The mean nearest-neighbour distance of crystals of four elements and the closest match to a target

Among 10 crystals of four elements, which one reaches a mean nearest-neighbour distance of 2.363 Å within 0.040 Å? PBEsol calculations in VASP test one candidate at a time. Known values of the mean atomic mass for all candidates:

| candidate | mean atomic mass (u) |
|---|---|
| Sr2RuS2O2 (I4/mmm) | 53.2 |
| CdSiPbTe4 (R3m) | 122.6 |
| Ti3VWC5 (R3m) | 43.8 |
| SnPbSeS (P4/mmm) | 109.2 |
| CaAl2SnO6 (R-3) | 30.9 |
| Mn2CrNi3P3 (Amm2) | 47.9 |
| Y2Mn2AlSb (Amm2) | 72.7 |
| HfNiIr2Si4 (Pm) | 91.7 |
| V2BiSbO8 (P422) | 46.7 |
| Y2Ti2S3O3 (P-4m2) | 41.8 |

Among crystals of four elements, a higher mean atomic mass has mostly gone with a larger mean nearest-neighbour distance in earlier results, and the search uses this as a guide. For the first candidate, SnPbSeS, the mean nearest-neighbour distance comes out as 2.962 Å. The result is too high. A crystal with a lower mean atomic mass follows, Sr2RuS2O2 at 53.2 u, and gives 2.339 Å. The result lies within the tolerance, so this crystal is the one sought. The search took two runs.